Calculations with rev-vdW-DF2 in VASP 6.6.1 determine at which pressure the volume per atom of TiSe5 (Cmcm) reaches 23.971 Å³ within 0.080 Å³. Computations were restricted to 0, 0.5, 1 and 1.5 GPa.

At 1.5 GPa, the first run yields 23.097 Å³. 1 GPa is chosen next because the value is too low and pressure lowers the volume per atom. It gives 23.431 Å³. A straight line through the last two runs reaches the target at about 0.19 GPa. The nearest available setting, 0 GPa, gives 24.215 Å³. From a straight line through the last two results, the target lies at about 0.31 GPa. We run at 0.5 GPa, the nearest setting available, and obtain 23.794 Å³. The search ends without a match: 0 GPa and 0.5 GPa are adjacent settings whose results bracket 23.971 Å³, but both lie outside the tolerance. 0.5 GPa comes closest, at 23.794 Å³, and a straight line between the two results meets the target near 0.29 GPa.